A screen of crystals that contain hafnium for a chosen formation energy

Which of 13 crystals that contain hafnium has a formation energy of -0.974 eV/atom, within 0.100 eV/atom? We calculate the formation energy one candidate at a time with SevenNet-0 in SevenNet. Known values of the mean nearest-neighbour distance, taken from earlier calculations, are given for all candidates in the table.

```
candidate           mean nearest-neighbour distance (Å)
Sr4ZrHf3O12 (P4/m)                               2.1951
BaSrHfTiO6 (Pmmm)                                2.1834
ZrHf2NbN4 (P2/m)                                 2.2478
Sr2HfPbO6 (Amm2)                                 2.1904
Y2HfSiO7 (Cm)                                    1.8657
Hf2Ag (I4/mmm)                                   3.0287
ZrHfO4 (Pnc2)                                    2.0571
Zr2HfO6 (Immm)                                   2.2066
Hf2TiC3 (Immm)                                   2.2596
BaHfSnPbO6 (I-4)                                 2.2270
ScZr3HfAlN2 (P3m1)                               2.4613
ZrHfSn2O6 (R3m)                                  2.0759
HfWN2 (P-6)                                      2.1336
```

For crystals that contain hafnium, earlier results mostly pair a larger mean nearest-neighbour distance with a higher formation energy. Candidates are picked with this in mind.

The first candidate is BaHfSnPbO6, with a formation energy of -2.432 eV/atom. With the result too low, we turn to Hf2TiC3, which has a larger mean nearest-neighbour distance (2.2596 Å). Result: -0.925 eV/atom. This crystal is the one sought, so the search ends after two runs.